Screening crystals that contain sodium by formation energy

Which of 12 crystals that contain sodium has a formation energy of −2.6663 eV/atom, within 0.0900 eV/atom? We calculate the formation energy for one candidate at a time with MACE-MPA-0 in MACE. From earlier calculations, the candidates have these volumes per atom:

| candidate | structure | volume per atom (Å³) |
|---|---|---|
| Na6GeSe | P-6m2 | 27.14 |
| Na5InGe2 | P2_1/m | 28.35 |
| NaInO | P4_222 | 22.09 |
| NaTa2BiO6 | Fm-3m | 13.09 |
| Na2Li2SO | R3m | 15.99 |
| NaSbO2 | C2/c | 16.08 |
| Na3Sb | P6_3/mmc | 29.32 |
| Na3IO | Pm-3m | 21.52 |
| NaHf2BiO6 | R3 | 13.75 |
| Na5InS4 | P2_1/m | 24.18 |
| Na2Te | P6_3/mmc | 28.09 |
| BaNaCePO6 | F-43m | 12.97 |

A guide for crystals that contain sodium: when the volume per atom is larger, the formation energy is mostly higher. Earlier results show this. We start with Na6GeSe, which gives −0.3748 eV/atom. We need to come down, so we choose BaNaCePO6, whose volume per atom is smaller, at 12.97 Å³. This gives −2.6277 eV/atom. That matches the target of −2.6663 eV/atom. The search ends here.